# The hunt for a set electron affinity among films that contain arsenic

Calculations with revTPSS in VASP 6.6.1 are made one candidate at a time, to find which of 12 films that contain arsenic has an electron affinity of 4.620 eV, within 0.030 eV. The atoms sit where a prior relaxation with PBE placed them. Earlier calculations already give the band gap of each candidate, as the table shows.

```
candidate,crystal structure,film,band gap (eV)
Ga3InAs4(010),Cm,8.3 Å,1.356
AlGa2As3(010),Imm2,6.1 Å,0.357
AlGa2Sb2As(100),Imm2,8.6 Å,0.550
Al5AsP4(100),I-4,17.6 Å,0.609
Al3As2N(100),I-4m2,3.8 Å,1.132
Al4SbAs2P(11-20),R3m,10.2 Å,0.508
CaMg2BiAs(11-20),–,"10 Å, As at the surface",0.816
B2SbAs(11-20),R3m,7.2 Å,0.365
AlAs(110),zinc blende,22.3 Å,1.011
AlIn2AsP2(11-20),P3m1,8.3 Å,1.404
Al2SbAs(100),P-4m2,10.6 Å,0.469
Al2AsP(11-20),R3m,9.9 Å,0.894
```

Previous results offer a hint for films that contain arsenic: where the band gap is larger, the electron affinity is mostly smaller. The search starts with Al5AsP4(100), which gives 4.571 eV. To bring the value up, a crystal with a smaller band gap is chosen: AlGa2Sb2As(100), at 0.550 eV. It gives 4.178 eV. The rule of thumb fails for AlGa2Sb2As(100), whose result moves away from the target. Something besides band gap matters, so more candidates follow. Since the value is below the target, AlGa2As3(010) follows, its band gap of 0.357 eV being smaller. It returns 4.929 eV. A straight line through the last two results puts the target at a band gap of about 0.436 eV. Of the candidates left, Al2SbAs(100) comes nearest (0.469 eV), and it gives 4.476 eV. Going by a straight line through the last two results, the target should sit at a band gap of about 0.433 eV. Next comes B2SbAs(11-20) (0.365 eV), giving 4.610 eV. This crystal fits, and the search ends here.